**A crystal with the wanted effective electron mass among crystals that contain chlorine**

I looked for an effective electron mass of 1.569 mₑ, within 0.060 mₑ, among 10 crystals that contain chlorine. Each candidate was calculated in turn, using PBEsol in CP2K.

Here is the band gap of each candidate from earlier calculations.

| candidate | band gap (eV) |
|---|---|
| Cs2NaLaCl6 (Fm-3m) | 5.11 |
| K2SnCl6 (P2_1/c) | 2.43 |
| LuYCl3F3 (Fmm2) | 4.17 |
| Cs2SnPbCl6 (P4/mmm) | 1.12 |
| KLiSn4Cl10 (I422) | 2.71 |
| Cs2BrCl (P4/mmm) | 4.52 |
| Ag10P2S8ICl3 (Cm) | 1.16 |
| CsSnIBrCl (Pmm2) | 0.91 |
| KClF4 (I4/mcm) | 3.34 |
| CsInCl4 (P4_2/nmc) | 3.67 |

Among crystals that contain chlorine, a larger band gap mostly goes with a larger effective electron mass. That guides the choice here.

First up was Ag10P2S8ICl3. The result was 0.208 mₑ.

That is too low, so I picked a crystal with a larger band gap: Cs2NaLaCl6, at 5.11 eV. It gave 1.620 mₑ.

That matches 1.569 mₑ within the tolerance. This is the one. It took two runs.